I searched 11 crystals that contain hafnium for a volume per atom of 20.66 Å³, with a tolerance of 0.80 Å³, calculating one candidate at a time with PBE in VASP 6.6.1.

The mean atomic mass is already known for every candidate, as listed below.

```
candidate,structure,mean atomic mass (u)
HfBr,P4/mmm,129.2
Hf2B2O,C2/m,78.9
Hf2I3,P-3m1,147.5
Hf2SnTe6,P1,137.9
HfAlO,P4/nmm,73.8
HfH8,P-62m,20.7
HfBiH2,P6_3/mmc,97.4
HfPd,CsCl type,142.5
Hf3C4,P1,83.4
HfSi2O6,C222,36.7
Hf2Ti2Ge3,P-6m2,95.8
```

In earlier results for crystals that contain hafnium, the ones with a higher mean atomic mass mostly had a larger volume per atom, which is what I used here.

I started with Hf3C4, which gives 14.25 Å³.

That is too low. The next candidate has a higher mean atomic mass. It is HfBiH2, at 97.4 u, and it gives 14.08 Å³.

That result for HfBiH2 goes against the trend, so the mean atomic mass alone doesn't decide it. I continued from this point. To bring the value up, HfBr is chosen for its higher mean atomic mass (129.2 u). Result: 20.41 Å³.

This crystal is the one I was searching for.